At what pressure does the volume per atom of Ru (hcp) come to 13.581 Å³, within 0.030 Å³? Calculations with PBE in VASP answer this. The available settings are limited to 0, 4, 8 and 16 GPa.

We start at 0 GPa and get 13.760 Å³. Our current value is too high, and pressure lowers the volume per atom. The search therefore moves to 8 GPa, which gives 13.432 Å³.

The last two runs, joined by a straight line, put the target at roughly 4.4 GPa. At 4 GPa, the closest setting to that, the result is 13.590 Å³. The result is close enough to the target, so we are done after three runs.

For reference, here are all of these runs again, in the order they were carried out.

```
pressure (GPa)	volume per atom (Å³)
0	13.760
8	13.432
4	13.590
```